Using PET-OMAD-S in UPET, candidates from 13 crystals of space group Pm-3 that contain molybdenum are calculated one after the other until one has a formation energy within 0.010 eV/atom of 0.108 eV/atom.

Earlier calculations already give the volume per atom of every candidate, listed below.

```
candidate  volume per atom (Å³)
TiPtMo6                   15.38
GaMo6P                    14.39
W7Mo                      15.89
CuPtMo6                   14.80
Mo6SnAs                   15.51
GaMo6Bi                   15.90
AgPtMo6                   15.31
AuIrMo6                   15.30
PtRhMo6                   15.07
AlPtMo6                   15.05
GaMo6As                   14.78
Mo6SnPb                   16.50
GaMo6Sb                   15.50
```

Within crystals of space group Pm-3 that contain molybdenum, earlier results mostly pair a larger volume per atom with a higher formation energy. The selection follows this.

A first calculation on Mo6SnPb returns 0.216 eV/atom. With the value too high, GaMo6Bi comes next for its smaller volume per atom of 15.90 Å³, and it gives 0.130 eV/atom. The two most recent results, joined by a straight line, point to a volume per atom of roughly 15.75 Å³. W7Mo, with 15.89 Å³, is the nearest remaining candidate, and its calculation gave 0.115 eV/atom. This is the crystal we were looking for, so the search stops here.